For SnPbSeS (Pm), the band gap is to reach 0.23 eV, within 0.02 eV. The biaxial strain in the (001) plane needed for this is found with rev-vdW-DF2 calculations in Quantum ESPRESSO 7.5. The available runs are limited to -3, -2, -1 and 0 %.

The first run, at 0 %, gives 0.64 eV. Too high a result at the end of the range leaves only one direction open. The first run gave such a result. The next run therefore uses −1 %. It yields 0.59 eV.

The value moved toward the target but did not reach it. So the next run is at −3 %, further along. It gives 0.24 eV. This meets the target of 0.23 eV within the tolerance. The search is complete.

The following table gives every run in this section, in the order in which it was carried out.

```
strain (%),band gap (eV)
0,0.64
-1,0.59
-3,0.24
```